Matching a target transverse speed of sound within a set of crystals that contain gallium

Which of 12 crystals that contain gallium has a transverse speed of sound of 1.525 km/s, within 0.060 km/s? Candidates were calculated one after another with PBE in GPAW 26.7.0.

The mean atomic mass of each candidate is already known and listed below.

```
candidate    structure  mean atomic mass (u)
Ga2CoRu         P4/mmm                  74.9
Li2LaGa        Heusler                  55.6
LuGa3       Cu3Au type                  96.0
Ga2InBi3         I-4m2                 146.9
Sc3GaC           Pm-3m                  43.3
AlGaIn2As4       P-4m2                  78.3
Ga2Te3              Cc                 104.4
Ga4As3P           Pmm2                  66.8
Ga2InSb3         I-4m2                 103.3
Ga2Te2S             Cc                  85.3
AlGaBAs3          P3m1                  55.4
AlGa5As6            Cm                  68.8
```

Among crystals that contain gallium, a higher mean atomic mass has mostly gone with a lower transverse speed of sound in earlier results. The search was guided by this relation.

Starting with Ga4As3P, we obtain a transverse speed of sound of 2.970 km/s. With the value above the target, we turned to Ga2Te3, whose mean atomic mass is higher at 104.4 u, giving 1.665 km/s. Next, Ga2InBi3 was chosen for its higher mean atomic mass of 146.9 u, since the previous value was too high. It yields 1.546 km/s. This crystal is therefore the one sought, and the search ended after three runs.